The question here is at which pressure the density of SiGeN2O (Cc) reaches 3.909 g/cm³, within 0.010 g/cm³. Calculations with PET-OMat-S in UPET answer it. One thing to be aware of is that the setting cannot be varied freely. Runs are possible at 0, 2, 4 and 6 GPa and at no other values.

A first run at 0 GPa gives 3.653 g/cm³.

The current result is too low, and pressure raises the density. Putting those two together, the next setting to try was 2 GPa. It gave 3.727 g/cm³.

A straight line through the last two runs reaches the target at about 6.9 GPa. The nearest setting available is 6 GPa, which gives 3.915 g/cm³.

That is within the tolerance, so the search stops here.